Our goal is a band gap of 0.946 eV, within 0.100 eV, and the candidates are 10 crystals that contain hafnium. Each is calculated separately with PBEsol using SIESTA. The structures used here were not relaxed with the same method but had been relaxed beforehand with r2SCAN. The following table gives the known mean atomic mass of each candidate.

| candidate | mean atomic mass (u) |
|---|---|
| Zr4HfO10 (Immm) | 46.89 |
| HfVO4 (Pc) | 48.90 |
| Sr3Hf2TiO9 (P4/mmm) | 54.11 |
| Hf2TiSiO8 (Pm) | 46.74 |
| HfTiSi2O8 (Pmmm) | 34.21 |
| ZrHfN2 (Pmmn) | 74.43 |
| HfSi3C4 (P3m1) | 38.85 |
| HfNbO4 (P2_12_12) | 55.90 |
| Hf3Si6Ge3N16 (P1) | 40.93 |
| ZrHfTiSe6 (P3m1) | 87.93 |

The choice of candidates is guided by what earlier results show for crystals that contain hafnium, namely that those with a higher mean atomic mass mostly have a smaller band gap.

1. For the first candidate, HfVO4, the band gap is found to be 0.000 eV.
2. That result is too low, so a crystal with a lower mean atomic mass comes next: HfTiSi2O8, whose mean atomic mass is 34.21 u. It gives 1.421 eV.
3. Drawing a straight line through the two latest results, we expect the target near a mean atomic mass of 39.12 u. The closest remaining candidate is HfSi3C4 (38.85 u), which yields 0.811 eV.

The results gathered so far, read alongside the rule that steered the search, point to a mean atomic mass somewhere between 34.21 u and 38.85 u for the crystal we are looking for. None of the remaining candidates lies in that range, so the search stops here. Of all the crystals computed, HfSi3C4 came nearest, at 0.811 eV.